# Finding the strain along [110] under uniaxial stress at which Ca2ZnN2 (I4/mmm) reaches a target mean nearest-neighbour distance

For Ca2ZnN2 (I4/mmm), the strain along [110] under uniaxial stress giving a mean nearest-neighbour distance of 2.059 Å within 0.001 Å is located with PBE calculations in the unnamed plane-wave code. Computations were restricted to -2.4, -1.2, 0, +1.2 and +2.4 %.

We start at +2.4 %, which gives 2.056 Å. The first run, at the limit of the available settings, gave too low a value. Only the settings on one side are left, and 0 % is tried next: 2.062 Å. From a straight line through the last two results, the target lies at about +1.2 %. We run at +1.2 %, the nearest setting available, and obtain 2.059 Å. This lies within tolerance, so the search stops after three runs.